Which of 10 crystals that contain carbon has a minimum direct gap of 2.0 eV, within 0.2 eV? The minimum direct gap was calculated with LDA in GPAW, one candidate at a time. Structures were relaxed with r2SCAN first, and the properties were then calculated on those fixed structures with a different method.

For each candidate the mean atomic mass is already known. It is listed here.

| candidate | mean atomic mass (u) |
|---|---|
| Zr3Si5C8 (P-4) | 31.89 |
| Ti3Si5C8 (P-4) | 23.76 |
| Zr2HfSiC4 (P3m1) | 54.63 |
| Al4CO4 (Cmc2_1) | 20.44 |
| Be2C (antifluorite) | 10.01 |
| BaMgC4 (Cmmm) | 34.95 |
| TiSiC2 (P3m1) | 24.99 |
| Si3CO8 (P3m1) | 18.69 |
| Si7C (I-42m) | 26.08 |
| SrMgC4 (Cmmm) | 26.66 |

The choice is guided by earlier results for crystals that contain carbon. In these, crystals with a higher mean atomic mass mostly have a smaller minimum direct gap.

Starting with Si3CO8, the calculated minimum direct gap is 5.1 eV.

Too high, so we looked for a higher mean atomic mass. The choice is BaMgC4, whose mean atomic mass is 34.95 u, and the result is 2.3 eV.

Since the value is too high, the next candidate should have a higher mean atomic mass. That is Zr2HfSiC4, at 54.63 u, and it yields 1.2 eV.

No match found. The guiding rule and the data gathered point to a mean atomic mass from 34.95 u to 54.63 u, and none of the remaining candidates has one in that interval. Closest so far: BaMgC4, with 2.3 eV.